Finding a crystal with a given minimum direct gap among crystals that contain calcium

The question here is which of 12 crystals that contain calcium has a minimum direct gap of 5.74 eV, to within 0.20 eV. We calculate the minimum direct gap for one candidate at a time with PBE in ABINIT 10.8.3. The table below lists the formation energy for each candidate, taken from earlier calculations.

```
candidate,formation energy (eV/atom)
SrCaTi2O6 (Amm2),-3.1250
CaSnO3 (cubic perovskite),-2.0066
CaF2 (fluorite),-3.9686
CaTi2PbO6 (Amm2),-2.7155
CaHI (P6_3/mmc),-1.0910
Ca2In2O5 (Ima2),-2.0878
Ca3SbAs (Pmm2),-0.9244
CaTi2PbO6 (I4mm),-2.6956
Ca2HN (P-3m1),-0.7316
BaCaZr2O6 (Amm2),-3.2056
CaF2 (P4/mmm),-3.7269
Ca2PF (P-3m1),-1.8903
```

Earlier results for crystals that contain calcium show that those with a higher formation energy mostly have a smaller minimum direct gap, which guides the choice.

1. For BaCaZr2O6, the first candidate, the calculated minimum direct gap is 3.75 eV.
2. Since the value is too low, a crystal with a lower formation energy comes next. That is CaF2 (fluorite), at -3.9686 eV/atom, and it yields 7.44 eV.
3. The last two results, taken on a straight line, reach the target at a formation energy of approximately -3.6171 eV/atom. The candidate closest to this value is CaF2 (P4/mmm) (-3.7269 eV/atom), for which the result is 5.74 eV.

The result meets the target of 5.74 eV, so this is the crystal we wanted.